## Screening of crystals that contain tellurium for a given density

We screen 11 crystals that contain tellurium for a density of 4.6 g/cm³, with a tolerance of 0.1 g/cm³. Each calculation uses WC in SIESTA and treats a single candidate. The following table gives the known mean atomic mass for all candidates.

| candidate | structure | mean atomic mass (u) |
|---|---|---|
| NbTeF2 | P4/mmm | 65 |
| MgAlSbTe | R3m | 75 |
| Pb2TeS | P4/mmm | 144 |
| Zn2TeS | R3m | 73 |
| MgCdTe2 | I-42d | 98 |
| Sc2GeTe4 | I-4m2 | 96 |
| Ga2HgTe4 | I-4 | 121 |
| Mg2HgTe2Se | I-4m2 | 97 |
| MgPbTeSe | P3m1 | 110 |
| MoTeO6 | P4mm | 40 |
| BaSnTeS | Pmm2 | 104 |

The choice of candidates follows a trend in earlier results for crystals that contain tellurium. There, a higher mean atomic mass mostly comes with a higher density. The first candidate is BaSnTeS. Its density comes out as 5.2 g/cm³. The result is too high. We therefore pick a crystal with a lower mean atomic mass: Sc2GeTe4, at 96 u. It gives 5.6 g/cm³. Sc2GeTe4 departs from the expected trend. Its result lies further from the target. Other factors besides the mean atomic mass must matter. Since the value is above the target, we try NbTeF2, with a lower mean atomic mass of 65 u. This gives 4.8 g/cm³. This exceeds the target. The next candidate has a lower mean atomic mass. We choose MoTeO6, with 40 u, which yields 4.6 g/cm³. MoTeO6 gives 4.6 g/cm³. This satisfies the target of 4.6 g/cm³.